We search 8 crystals of space group P6_3/mmc for a band gap of 2.068 eV, with a tolerance of 0.030 eV, calculating one candidate at a time with GLLB-SC in GPAW 26.7.0. The crystal structures had been relaxed with rev-vdW-DF2 before these calculations were carried out. For every candidate, the mean atomic mass is already known and is given in the following table.

| candidate | mean atomic mass (u) |
|---|---|
| MoS2 | 53.36 |
| BN | 12.41 |
| WTe2 | 146.35 |
| WSe2 | 113.93 |
| WS2 | 82.65 |
| SiC | 20.05 |
| GeC | 42.32 |
| WO2 | 71.95 |

For crystals of space group P6_3/mmc, previous calculations suggest that as the mean atomic mass rises, the band gap tends to fall. We choose the next candidate on that basis. First, MoS2 is calculated, giving a band gap of 1.402 eV. This is too low, so the next candidate should have a lower mean atomic mass: GeC, with 42.32 u. It gives 1.527 eV. The result is below the target, so we move to a crystal with a lower mean atomic mass. We choose SiC (20.05 u), which gives 2.079 eV. This crystal meets the requirement, so no further candidates need to be checked.